**Screening crystals of the Cu3Au type that contain aluminium for a target elastic constant C11**

Using VASP 6.6.1 and PBE, the elastic constant C11 of 11 crystals of the Cu3Au type that contain aluminium is calculated candidate by candidate until one reaches 73.4 GPa within 4.0 GPa. The volume per atom of each candidate is known from earlier calculations and is listed in the table below.

| candidate | volume per atom (Å³) |
|---|---|
| Zr3Al | 21.025 |
| AlMo3 | 15.572 |
| Al3Rh | 14.536 |
| AlCo3 | 11.406 |
| Mg3Al | 20.996 |
| Al3Ni | 14.209 |
| Al3Co | 13.652 |
| AlNi3 | 11.336 |
| AlCu3 | 12.570 |
| ZrAl3 | 17.284 |
| AlPt3 | 15.023 |

Here we rely on earlier results for crystals of the Cu3Au type that contain aluminium, in which a larger volume per atom mostly goes together with a lower elastic constant C11.

A first calculation on AlNi3 returns 241.9 GPa.

To bring the result down, the search picks a crystal with a larger volume per atom: Mg3Al (20.996 Å³). It gives 70.9 GPa.

Here we have found the crystal in question, and no further run is needed.